**A search for a given shear modulus among crystals of three elements**

Using SevenNet with SevenNet-0, candidates from 15 crystals of three elements are calculated one by one until the shear modulus matches 67.6 GPa within 2.0 GPa.

The table below lists the volume per atom of every candidate, taken from earlier calculations.

```
candidate                 volume per atom (Å³)
Pb2TeSe (R-3m)                            32.8
TiIr3O8 (P2/m)                            11.0
GaHO2 (Pnma)                               8.5
Al2RhRu (P4/mmm)                          13.6
Mg2CdCu (Heusler)                         18.3
LiTlF4 (R-3m)                             12.8
TiTaW2 (P4mm)                             16.5
FeNi9Pt2 (Cmmm)                           11.7
AlNi6Ru (P4/mmm)                          11.4
CoPt3Si4 (P2_1/m)                         14.5
Ba3Sn2O7 (I4/mmm)                         16.1
In2SbAs (P-4m2)                           33.0
KCdF3 (cubic perovskite)                  17.9
Pd3RuSi8 (Pm-3m)                          16.0
ZrHf2N2 (R3m)                             14.2
```

Earlier results for crystals of three elements show that those with a larger volume per atom mostly have a lower shear modulus, and this guides the choice. First, KCdF3 is calculated, giving 19.9 GPa. With the value below the target, GaHO2 is chosen for its smaller volume per atom of 8.5 Å³. It yields 70.8 GPa. Drawing a straight line through the last two results gives a volume per atom of about 9.1 Å³. The closest remaining candidate is TiIr3O8, at 11.0 Å³, which gives 67.7 GPa. TiIr3O8 meets the target of 67.6 GPa with 67.7 GPa, after three runs.